## Exercise: finding a target density among crystals that contain oxygen

Which of 11 crystals that contain oxygen has a density of 5.6 g/cm³, to within 0.2 g/cm³? The density is calculated for one candidate at a time, with MACE-MPA-0 in MACE. Each candidate is listed below together with its mean atomic mass, which is known in advance.

| candidate | structure | mean atomic mass (u) |
|---|---|---|
| Zr2HfGeO8 | Pmmm | 46.80 |
| SrZr2PbO6 | Fm-3m | 57.33 |
| Zr2HfSiO8 | Pm | 43.08 |
| Mg5CuO6 | C2/m | 23.42 |
| TaFePb2O6 | Fm-3m | 74.72 |
| Zr2HfGeO8 | Amm2 | 46.80 |
| InCuIr4O8 | F-43m | 76.80 |
| Hf3GeO8 | Pmmm | 61.34 |
| Hg2GePbO6 | R32 | 77.70 |
| La2AlBiO6 | R-3 | 60.98 |
| Na3BiO4 | P2/c | 42.74 |

Previous work on crystals that contain oxygen shows that a higher mean atomic mass mostly comes with a higher density, which gives us a sensible order in which to try the candidates.

1. Our first candidate, La2AlBiO6, gives 7.2 g/cm³.
2. Too high. A lower mean atomic mass should help, so Zr2HfGeO8 (Amm2) is next, with a mean atomic mass of 46.80 u. It gives 6.8 g/cm³.
3. Since the value is too high, we try Na3BiO4, whose mean atomic mass is lower at 42.74 u. The result is 5.2 g/cm³.
4. A straight line through the last two results puts the target at a mean atomic mass of about 43.76 u. Of the remaining candidates, Zr2HfSiO8 comes nearest (43.08 u), and it gives 6.1 g/cm³.

After four runs, the search stops without a match. Judging by the results so far and the rule that guided the search, the crystal we want should have a mean atomic mass between 42.74 u and 43.08 u, but none of the untried candidates falls in that range. The closest result was that of Na3BiO4, at 5.2 g/cm³.